Among 11 tellurium vacancies, I look for one with a defect formation energy of 2.72 eV, within 0.05 eV, calculating one candidate at a time with rVV10 in the unnamed code. We already have the maximum shift of a host atom for every candidate from earlier calculations. They are:

| candidate | crystal structure | defect | max. shift of a host atom (Å) |
|---|---|---|---|
| W2TeSe3 | P-3m1 | Te vacancy, cell of 35 atoms | 0.183 |
| Ge4TeSe2S | Pm | Te vacancy, cell of 31 atoms | 0.609 |
| W3MoTe4Se4 | Pm | Te vacancy (site 2 of 4), cell of 23 atoms | 0.112 |
| ZrPtTeS3 | P3m1 | Te vacancy, cell of 23 atoms | 0.135 |
| Ge2SnSb6Te9S3 | Cm | Te vacancy (site 6 of 6), cell of 41 atoms | 0.408 |
| NbMoTe4 | P-6m2 | Te vacancy (next to 3 Nb), cell of 23 atoms | 0.592 |
| WMoTe4 | C2/m | Te vacancy (site 3 of 4), cell of 23 atoms | 0.206 |
| W4Te7Se | P3m1 | Te vacancy (site 6 of 7), cell of 35 atoms | 0.290 |
| Ge3Bi2Te6 | R3m | Te vacancy (site 2 of 6), cell of 32 atoms | 0.282 |
| WMo3Te8 | Pmm2 | Te vacancy (site 3 of 4), cell of 23 atoms | 0.103 |
| Ge3SnTeSe3 | Pm | Te vacancy, cell of 31 atoms | 0.533 |

For tellurium vacancies, earlier results show the defect formation energy mostly falling as the maximum shift of a host atom rises. I use this to pick the next candidate. The first candidate is the Te vacancy in NbMoTe4, with a defect formation energy of 1.78 eV. Too low, so I move to a smaller maximum shift of a host atom. The Te vacancy in W2TeSe3 has 0.183 Å and comes out at 1.82 eV. Since the result lies below the target, I pick the Te vacancy in WMo3Te8, whose maximum shift of a host atom is smaller at 0.103 Å. It gives 2.72 eV. This lies within the tolerance, so the search ends with this crystal after three runs.